**Strain along [100] under uniaxial stress as a route to a target mean nearest-neighbour distance in CrMoBiSb3 (Pm)**

To find the strain along [100] under uniaxial stress that brings the mean nearest-neighbour distance of CrMoBiSb3 (Pm) to 2.730 Å within 0.002 Å, runs with PBEsol in VASP 6.6.1 are made at several settings. Runs could be performed at -2.4, -1.2, 0, +1.2 and +2.4 % and at no other settings.

To begin with, a run at -1.2 % gives 2.705 Å. Here the value was too low, and stretching a crystal usually moves its atoms apart. The next setting chosen on that basis was +1.2 %, giving 2.718 Å. The last two runs, joined by a straight line, point to about +3.4 %. The closest available setting, +2.4 %, gives 2.731 Å. Since this is within the tolerance of the target value, the search was complete after three runs.